Search over biaxial strain in the (10-10) plane for a target density of ZrHfNbN3 (P3m1)

Using PET-MAD-S 1.6 in UPET, I searched for the biaxial strain in the (10-10) plane at which ZrHfNbN3 (P3m1) has a density of 9.45 g/cm³, within 0.02 g/cm³. My runs can be set up at 0, +1.2, +2.4 and +3.6 % and nowhere else.

At +3.6 %, the first run gives 9.32 g/cm³.

So far the value is too low. Since stretching a crystal usually lowers its density, I moved to +1.2 %, which gives 9.56 g/cm³.

Taking the last two runs and joining them by a straight line gives about +2.3 % for the target. Running +2.4 %, the closest available, gives 9.44 g/cm³.

This is within the tolerance, so I ended the search here.